I wanted to find out which of 11 films with (001) faces had an ionisation energy of 5.520 eV, within 0.100 eV. The candidates were calculated one at a time with PBEsol in GPAW with local orbitals. Before the search, the band gap of each candidate was collected from earlier calculations:

| candidate | crystal structure | film | band gap (eV) |
|---|---|---|---|
| TiO2(001) | C2/m | 18.8 Å | 2.434 |
| ZrTiO4(001) | C2/m | 13.0 Å | 2.958 |
| PbSe(001) | rock salt | 15.4 Å | 0.594 |
| SnTe(001) | rock salt | 15.7 Å | 0.212 |
| MgS(001) | rock salt | 7.8 Å | 2.716 |
| ZrO2(001) | Pnma | 12.9 Å | 3.212 |
| HfO2(001) | P2_1/c | 10.4 Å | 3.649 |
| HfTiO4(001) | C2/m | 12.9 Å | 3.062 |
| AgF(001) | rock salt | 4.9 Å | 0.198 |
| TiCu4S4(001) | I-42m | 5.2 Å | 0.710 |
| SiO2(001) | rutile | 4.0 Å | 1.888 |

The choice was guided by earlier results for films with (001) faces, in which a larger band gap was mostly found together with a higher ionisation energy. For the first candidate, SnTe(001), the ionisation energy was 4.011 eV. This was too low, so a crystal with a larger band gap was chosen next: SiO2(001), whose band gap was 1.888 eV. It gave 6.832 eV. From a straight line through the last two results, the target corresponded to a band gap of about 1.109 eV. Among the candidates left, TiCu4S4(001) was nearest at 0.710 eV. Its result was 4.889 eV. After three runs, the search ended without a match. Based on the results so far and the rule that guided the search, the wanted crystal should have had a band gap between 0.710 eV and 1.888 eV, but none of the untried candidates fell in that range. The closest result was that of TiCu4S4(001), at 4.889 eV.